### Si4GeSn (P-1): setting the volume per atom by strain along [010] under uniaxial stress

The task: find the strain along [010] under uniaxial stress at which the volume per atom of Si4GeSn (P-1) comes to 23.563 Å³, within 0.007 Å³. The runs use GFN1-xTB in tblite. We may pick from -1.5, -1, -0.5 and 0 %. No other setting can be run.

We start at 0 %. The result is 23.715 Å³.

Here the result is too high. It is known that stretching a crystal usually gives it more volume. Following this, we try -1 %. It yields 23.615 Å³.

Next comes a linear estimate. The last two runs point to about -1.52 %. At -1.5 %, the closest setting, the result is 23.565 Å³.

It meets the tolerance. In total the search took three runs.